At what biaxial strain in the (0001) plane does the in-plane stress of Ba2LaIrO6 (R-3) reach 4.0 GPa, to within 0.3 GPa? In this example we answer that question with PBE calculations in VASP 6.6.1. You cannot pick any setting you like, though. A run can be carried out at -2.4, -1.2, +1.2 and +2.4 % only.

We begin at +1.2 %, which gives 1.9 GPa. With the value currently too low, we can use the fact that more stretching needs more tensile stress. This points us to +2.4 %, which gives 3.9 GPa. That falls within the tolerance, and the search is complete.